**Selecting from crystals that contain aluminium by band gap**

Among 14 crystals that contain aluminium, which one has a band gap of 3.51 eV, within 0.10 eV? To answer this, we calculate the band gap with AM05 in Quantum ESPRESSO, one candidate after another. Each structure had first been relaxed with a different method, PBE. Below, the candidates appear with their known mean atomic mass.

```
candidate	structure	mean atomic mass (u)
AlGa2N3	P3m1	34.7
AlSbO4	P6_3mc	35.5
AlIn2As2N	P3m1	70.1
VAlSb	P3_112	66.6
Zn2AlAg	F-43m	66.4
AlGaIn8As4P6	P1	75.0
AlGaInH9	P3m1	18.4
AlNi3Bi	P-6m2	82.4
Al4GaP5	R3m	33.3
LaLuAl2O6	R3	46.4
Al2GaBN4	Pm	23.8
Sc2AlInN4	C2/m	36.0
Sc2AlAg	F-43m	56.2
Y2AlInN4	I-4m2	47.0
```

Among crystals that contain aluminium, a higher mean atomic mass mostly goes with a smaller band gap. We use this to guide the search. First, Y2AlInN4 is calculated. Its band gap is 1.53 eV. The value is too low. A lower mean atomic mass is called for, so Al2GaBN4 comes next (23.8 u). The result is 3.49 eV. This is the crystal we were looking for.